**SrHfZn6Ge3 (P-6): finding the biaxial strain in the (0001) plane that gives a chosen volume per atom**

I looked for the biaxial strain in the (0001) plane at which the volume per atom of SrHfZn6Ge3 (P-6) hits 17.81 Å³ (tolerance 0.03 Å³), using PBEsol in VASP 6.6.1. Runs are only available at -0.8, 0, +0.8 and +1.6 %.

At +0.8 % the result is 17.65 Å³. The value is too low, and since stretching a crystal usually gives it more volume, the next run uses +1.6 %. It gives 17.82 Å³. Close enough to 17.81 Å³, so that ends the search after two runs.